Screening films that contain aluminium for a given band gap

This brief looks among 11 films that contain aluminium for one with a band gap of 1.570 eV, with a tolerance of 0.080 eV. Runs use PBE in VASP 6.6.1, one candidate at a time. Known mean nearest-neighbour distances from earlier calculations, one per candidate:

```
candidate           crystal structure                    film  mean nearest-neighbour distance (Å)
AlSb(110)                 zinc blende                  17.6 Å                               2.6884
Al3Ga2SbAs4(11-20)                R3m                   4.1 Å                               2.4469
AlAs(10-10)                  wurtzite                   7.0 Å                               2.4269
AlGaCoRu(110)                    P4mm                   8.4 Å                               2.4899
Al3InCu2(110)                    Fmm2                   8.8 Å                               2.5486
Sc2Al3GaN6(100)                  C2/m                   4.5 Å                               2.0101
AlAg(11-20)                   WC type                   8.9 Å                               2.7187
Al3B3AsN5(11-20)                    –  9 Å, As at the surface                               1.6480
Al3GaAs3P(11-20)                  R3m                   4.0 Å                               2.3803
Al4SiO8(001)                     C2/m                  14.8 Å                               1.7787
Al3GaPN3(11-20)                  P3m1                   4.9 Å                               1.9139
```

Guide for the choice: in earlier results for films that contain aluminium, crystals with a larger mean nearest-neighbour distance have mostly had a smaller band gap. Starting with AlAg(11-20), I obtain 0.000 eV. Since the value falls short, I move to a smaller mean nearest-neighbour distance and choose Sc2Al3GaN6(100) (2.0101 Å). The result is 0.000 eV. Too low. I pick Al3B3AsN5(11-20), with a smaller mean nearest-neighbour distance of 1.6480 Å, and get 1.502 eV. This is the crystal I was looking for, so the search ends here.